# Finding a crystal with a given density among crystals of three elements

We have 16 crystals of three elements and want the one with a density of 3.539 g/cm³, allowing 0.200 g/cm³. The density is calculated with CHGNet 0.3.0 in the chgnet package for one candidate at a time. The table below lists the mean atomic mass of each candidate, which is already known.

| candidate | structure | mean atomic mass (u) |
|---|---|---|
| NbCrN2 | Pmm2 | 43 |
| Si5GeN8 | Pm | 23 |
| LiZnN | half-Heusler | 29 |
| LuPtBi | half-Heusler | 193 |
| CoNiRu | P2_1/m | 73 |
| TiMnO3 | R3c | 30 |
| Fe2PO5 | I4_1/amd | 28 |
| Pb4Te3Se | Pm-3m | 161 |
| TaVO4 | Cmmm | 49 |
| NdOF | R-3m | 60 |
| MgZnO2 | P-6m2 | 30 |
| MgZnO2 | R-3m | 30 |
| LiNb2O5 | Pnma | 34 |
| Si3Ge3N8 | Pm | 30 |
| Co4SiGe | P-6m2 | 56 |
| Zr3TiZn8 | R3m | 70 |

Among crystals of three elements, earlier results show the density mostly rising with the mean atomic mass: a higher mean atomic mass usually means a higher density. This guides the search.

For Zr3TiZn8, our first candidate, the calculation gives 7.070 g/cm³.

Since we are above the target, we move to a lower mean atomic mass and try Si5GeN8, with a mean atomic mass of 23 u. This gives 3.509 g/cm³.

The result is within the tolerance, and this crystal is the one the search was after.